# A target band gap and where to find it among sheets that contain gallium

Which of these 9 sheets that contain gallium has a band gap of 2.0 eV, within 0.1 eV? The band gap is calculated for one candidate at a time with r2SCAN+D3(BJ)-ATM in the unnamed plane-wave code.

From earlier calculations, we already know the mean nearest-neighbour distance of every candidate. The table lists them.

```
candidate             form  mean nearest-neighbour distance (Å)
GaSe              2 layers                                 2.44
GaSbTe2Se     single layer                                 2.81
GaTeCl        single layer                                 2.33
GaInTe2       single layer                                 2.68
Al2GaInTeSe3      4 layers                                 2.49
GaInTeS       single layer                                 2.59
GaS           single layer                                 2.33
Li3AlGa2S6        3 layers                                 2.32
Ga2TeSe           4 layers                                 2.50
```

We can use a trend seen before in sheets that contain gallium: a larger mean nearest-neighbour distance mostly comes with a smaller band gap. It points to the next candidate.

We start with Al2GaInTeSe3 and get 1.2 eV.

The last result sits below the target. Next comes GaTeCl, with its smaller mean nearest-neighbour distance of 2.33 Å, and it gives 2.7 eV.

Drawing a straight line through the last two results, the target should lie near a mean nearest-neighbour distance of 2.40 Å. The closest remaining candidate is GaSe (2.44 Å), which gave 2.1 eV.

That fits the target of 2.0 eV. The crystal is found after three runs.